# Matching a target density of states near the Fermi level within a set of crystals that contain cobalt

Among 12 crystals that contain cobalt, one with a density of states near the Fermi level of 0.49 states/eV per atom, within 0.04 states/eV per atom, is to be found. Candidates are calculated one at a time with PBE in SIESTA 5.4.2.

The mean atomic mass of each candidate is already known and is listed below.

\begin{tabular}{lrr}
\hline
candidate & structure & mean atomic mass (u) \\
\hline
TaCoSb & half-Heusler & 120.55 \\
Fe3Co2Pt & P2/m & 80.08 \\
CoNi3Ge4 & Pm & 65.69 \\
CoAgB2 & Amm2 & 47.11 \\
AlCoNi & half-Heusler & 48.20 \\
CrCoB8 & C2/m & 19.74 \\
Co3Ni4Cu3 & P4mm & 60.22 \\
Al5Co & P2/m & 32.31 \\
LuFeCoO4 & R3m & 50.53 \\
Zn2Co6BN & P4/mmm & 50.92 \\
Al4CoCu & R-3m & 38.40 \\
Co2PtRh & Cmmm & 103.96 \\
\hline
\end{tabular}

Earlier results for crystals that contain cobalt show that those with a higher mean atomic mass mostly have a higher density of states near the Fermi level. This was used to guide the choice. A first calculation, for CrCoB8, gives 0.33 states/eV per atom. Since the last value falls short of the target, a candidate with a higher mean atomic mass is chosen. Al5Co (32.31 u) gives 0.38 states/eV per atom. The last two results, joined by a straight line, point to a mean atomic mass of about 59.96 u. Nearest among those left is Co3Ni4Cu3 (60.22 u), which gives 1.00 states/eV per atom. A straight line through the last two points meets the target at a mean atomic mass of about 37.26 u. Al4CoCu is taken as nearest, at 38.40 u, and gives 0.48 states/eV per atom. With this, a crystal matching the target of 0.49 states/eV per atom is identified. The search ends here.